At which strain along a shortest lattice vector under uniaxial stress does the minimum direct gap of WMo3S8 (single layer) reach 1.723 eV, within 0.009 eV? I ran r2SCAN calculations in VASP to find out. The runs are limited to the following settings: 0, +1.5, +3 and +4.5 %.

The first calculation, at 0 %, gives 1.790 eV.

The value from the first run is too high, and that run used the end setting of the range. So the only settings worth trying are on the opposite side. With +1.5 % the result is 1.725 eV. Close enough to the target of 1.723 eV. Done after two runs.